## Screening crystals that contain ruthenium by density of states near the Fermi level

We searched 11 crystals that contain ruthenium for a density of states near the Fermi level of 1.0 states/eV per atom (tolerance 0.1 states/eV per atom), calculating one candidate after another with r2SCAN in VASP. The crystal structures had been relaxed beforehand with PBE. Each candidate's mean atomic mass, already known, is given below.

| candidate | structure | mean atomic mass (u) |
|---|---|---|
| Ni2PtRuSi4 | Pm | 65.73 |
| NiRu5 | P-6m2 | 94.01 |
| AlCoRuSn | P4mm | 76.42 |
| Pt2Ru3 | I4/mmm | 138.67 |
| LaRu2P2 | I4/mmm | 80.60 |
| Sr2RuS2O2 | Imm2 | 53.20 |
| Ru2BSb | P2_1 | 83.68 |
| ScRuBi2O6 | R3 | 66.00 |
| SrRuNO2 | P4/mmm | 46.94 |
| TiRuPb2O6 | Pmm2 | 65.93 |
| FeRuBi2O6 | C2/m | 67.09 |

For crystals that contain ruthenium, earlier results show that a higher mean atomic mass mostly goes with a higher density of states near the Fermi level. The choice of candidate follows this. For AlCoRuSn, the first candidate, the density of states near the Fermi level is 0.3 states/eV per atom. Since the value falls short, we chose Pt2Ru3, with a higher mean atomic mass of 138.67 u, and obtained 1.1 states/eV per atom. This crystal matches the target of 1.0 states/eV per atom, and the search stops.